We sought the share of Ir replaced by Co at which the density of states near the Fermi level of InFe3Ir4 (Pmmm) reaches 0.31 states/eV per atom to within 0.01 states/eV per atom, using r2SCAN calculations in the unnamed code. Structural relaxation had been performed separately, using PBEsol, before the properties were calculated. Runs are available at 0, 25, 50, 75 and 100 % and at no other settings.

The first calculation, at 25 %, gave 0.48 states/eV per atom. As this exceeds the target and the direction of change was not yet known, we performed a further calculation at 0 %, which yielded 0.51 states/eV per atom. This moved away from the target. We therefore turned to the opposite side and calculated at 50 %, obtaining 0.41 states/eV per atom. A linear estimate based on the last two runs places the target near 100 %. We therefore calculated at 100 %, the closest available setting, and obtained 0.29 states/eV per atom. The target is enclosed by the results at 50 % and 100 %. The intermediate setting 75 % was therefore calculated and returned 0.31 states/eV per atom. With this value inside the tolerance, the search was concluded.